Selecting from crystals of space group Pmmm that contain oxygen by maximum zone-centre phonon frequency without LO shift

Sought is the one among 10 crystals of space group Pmmm that contain oxygen whose maximum zone-centre phonon frequency without LO shift equals 797 cm⁻¹ within 4 cm⁻¹. Each candidate is calculated in turn with PBE using VASP. The table below lists the volume per atom of each candidate, taken from earlier calculations.

<table>
<tr><th>candidate</th><th>volume per atom (Å³)</th></tr>
<tr><td>HfGeO4</td><td>11.4</td></tr>
<tr><td>KNaTaNbO6</td><td>12.8</td></tr>
<tr><td>BaSrHfSnO6</td><td>14.3</td></tr>
<tr><td>SrMgHfTiO6</td><td>12.8</td></tr>
<tr><td>HfSiGe2O8</td><td>10.1</td></tr>
<tr><td>KNaNbVO6</td><td>11.9</td></tr>
<tr><td>Zr3GeO8</td><td>12.4</td></tr>
<tr><td>Si2GeSnO8</td><td>9.7</td></tr>
<tr><td>BaSrTiSnO6</td><td>13.4</td></tr>
<tr><td>KNaNbSbO6</td><td>12.7</td></tr>
</table>

Guiding the choice is a trend seen in earlier results for crystals of space group Pmmm that contain oxygen: a larger volume per atom mostly goes with a lower maximum zone-centre phonon frequency without LO shift.

1. First comes Si2GeSnO8, whose maximum zone-centre phonon frequency without LO shift comes out as 880 cm⁻¹.
2. Too high. Moving to a larger volume per atom, the next choice is Zr3GeO8 (12.4 Å³), which yields 800 cm⁻¹.

The target of 797 cm⁻¹ is met within the tolerance by this crystal, and no further candidates are needed.